In this example we ask at which share of Rh replaced by Ir the band gap of RhSbSe (P2_13) reaches 1.6 eV, within 0.1 eV. We answer the question with calculations using HSE06 in VASP 6.6.1. The calculations can be carried out only at the following settings: 0, 25, 50, 75 and 100 %.

To begin with, we try 25 %, and the result is 1.3 eV.

The value is below the target, but one run alone does not show which way to move. A second run at 50 % yields 1.4 eV.

Since the last step brought us closer without reaching the target, we continue in the same direction to 75 %. The result is 1.6 eV.

This lies within the tolerance, and we stop the search at this point.

Each run mentioned in this section appears in the table below, in chronological order.

```
share replaced (%),band gap (eV)
25,1.3
50,1.4
75,1.6
```